This run series determines the biaxial strain in the (0001) plane at which the strain normal to the plane of ZnSiN2 (R3m) reaches 1.2 %, within 0.1 %. Each run is an LDA calculation in SIESTA 5.4.2. The available settings are limited to -2.4, -1.2, +1.2 and +2.4 %.

The first run is at +2.4 %. It gives −1.2 %. The current value is too low. It is known that a crystal that is stretched in a plane usually gets thinner across it. The search therefore moves to +1.2 %, which gives −0.6 %. A straight line through the last two runs reaches the target at about −2.4 %. The nearest available setting is −2.4 %. The run at −2.4 % gives 1.3 %. This value lies within the tolerance. The search is complete after three runs.